Looking among 12 crystals that contain scandium for a Young's modulus of 131.1 GPa within 9.0 GPa. Young's modulus is calculated for one candidate at a time, with PET-OMAD-S in UPET 0.3.1. Each candidate already has a calculated mean nearest-neighbour distance, listed below.

<table>
<tr><th>candidate</th><th>structure</th><th>mean nearest-neighbour distance (Å)</th></tr>
<tr><td>Sc2SbAs</td><td>P4/mmm</td><td>2.811</td></tr>
<tr><td>Sc3NiPt2</td><td>P-3m1</td><td>2.743</td></tr>
<tr><td>ScTi6Mo</td><td>P-6m2</td><td>2.851</td></tr>
<tr><td>ScZrBC2</td><td>Cmcm</td><td>1.788</td></tr>
<tr><td>Sc3InN4</td><td>I4/mmm</td><td>2.226</td></tr>
<tr><td>Sc4Se3N</td><td>Pm-3m</td><td>2.602</td></tr>
<tr><td>Sc2InN3</td><td>I4/mmm</td><td>2.207</td></tr>
<tr><td>ScZr3B2C4</td><td>Amm2</td><td>1.795</td></tr>
<tr><td>Sc6CdB2Sb</td><td>P4/mmm</td><td>2.491</td></tr>
<tr><td>Sc4As3P</td><td>Pm-3m</td><td>2.687</td></tr>
<tr><td>Sc2BiSbS4</td><td>C2</td><td>2.569</td></tr>
<tr><td>ScAlCu2</td><td>Heusler</td><td>2.653</td></tr>
</table>

In earlier results for crystals that contain scandium, the Young's modulus is mostly lower when the mean nearest-neighbour distance is larger. This is used to pick candidates.

1. Start with ScZrBC2. Its Young's modulus is 222.0 GPa.
2. The result is too high, so Sc2InN3 follows, its mean nearest-neighbour distance larger at 2.207 Å. Result 302.4 GPa.
3. Against the rule of thumb, Sc2InN3 lies further from the target. Mean nearest-neighbour distance is not the whole story. Continuing. To bring the result down, ScTi6Mo was tried, having a larger mean nearest-neighbour distance of 2.851 Å. It gives 76.4 GPa.
4. Linear estimate from the last two results: mean nearest-neighbour distance about 2.695 Å. Closest remaining is Sc4As3P, at 2.687 Å, giving 132.2 GPa.

This is the crystal sought, found after four runs.